The target is a bulk modulus of 68 GPa for BeTe (zinc blende), within 1 GPa. We calculate with PBEsol in VASP 6.6.1 to locate the share of Te replaced by Se that gives it. Runs are available at 0, 25, 50, 75 and 100 % and at no other setting.

Our first run uses 25 % and returns 64 GPa. The value lies below the target. With only one run, the direction is unclear, so a second run at 50 % follows and gives 68 GPa. The result lies within the tolerance, which ends the search after two runs.